# A target effective hole mass among crystals that contain nitrogen

Calculations with GLLB-SC in GPAW 26.7.0 are run on one candidate at a time to find which of 9 crystals that contain nitrogen has an effective hole mass of 0.44 mₑ, within 0.08 mₑ. The crystal structures used here had already been relaxed with LDA before these calculations were run.

The following table lists the candidates together with their minimum direct gap, which earlier calculations had already provided.

```
candidate,structure,minimum direct gap (eV)
ZrSi5N8,I-4,5.8
ScAl5N6,R3,6.4
ScN,P6_3/mmc,2.5
Ge2SiN4,P2_1/m,5.0
HfSi5N8,I-4,5.9
TiSi5N8,I-4,4.5
Ga3AlN4,P3m1,4.0
Si2N2O,Cmc2_1,8.2
GaN,wurtzite,3.4
```

Earlier results for crystals that contain nitrogen show that those with a larger minimum direct gap mostly have a larger effective hole mass, and this guided the choice of candidates.

1. Calculating Si2N2O first yields an effective hole mass of 2.67 mₑ.
2. The result is too high. A crystal with a smaller minimum direct gap is chosen next, namely Ga3AlN4, with 4.0 eV, and the calculation gives 0.54 mₑ.
3. A linear estimate from the last two results suggests a minimum direct gap of about 3.8 eV. Among the crystals not yet calculated, GaN is the closest, at 3.4 eV, and its result is 0.41 mₑ.

This crystal is the one that was looked for, and the search stopped here.